The task is to find the pressure at which Ni3B (Pnma) has a lattice parameter c of 4.366 Å, to within 0.004 Å. I use PET-OMat-S in UPET for the runs. The workflow only runs at a fixed set of settings, so I can choose among 0, 3, 6 and 12 GPa and no other values.

The first run, at 0 GPa, gives 4.388 Å. So far the result has been too high. Pressure usually shortens the lattice parameters, which is why I chose 6 GPa for the next run. The result was 4.351 Å. A linear estimate from the last two runs puts the target near 3.6 GPa, so I run at 3 GPa, the closest setting available. It gives 4.368 Å. With that, the target is met and no further runs are needed.